**Setting the mean nearest-neighbour distance of TaNb3Bi4 (Pmm2) through the pressure**

The mean nearest-neighbour distance of TaNb3Bi4 (Pmm2) is to be brought to 2.8544 Å, within 0.0020 Å. The required pressure is found by runs with WC, done in SIESTA 5.4.2. The runs are limited to 0, 1.5, 3 and 6 GPa.

First, 0 GPa is tried. It gives 2.8743 Å.

1.5 GPa is chosen next. The reason is that the current value is too high and pressure usually brings the atoms closer together. The run at 1.5 GPa gives 2.8638 Å.

The target is placed at about 2.8 GPa by a straight line through the last two runs. The run at 3 GPa, the nearest setting, gives 2.8542 Å.

The tolerance is met, so no further runs are needed.